### SiGe (Pmma): biaxial strain in the (100) plane required for a target density

Calculations with PBEsol in GPAW 26.7.0 determine at which biaxial strain in the (100) plane the density of SiGe (Pmma) reaches 3.76 g/cm³ within 0.01 g/cm³. Computations were restricted to -1.2, 0, +1.2 and +2.4 %.

At 0 %, the first run yields 3.90 g/cm³.

The current value is too high, and stretching a crystal usually lowers its density. Accordingly, +2.4 % is tried next and yields 3.76 g/cm³. The result matches the target of 3.76 g/cm³ within tolerance, and no further runs are needed.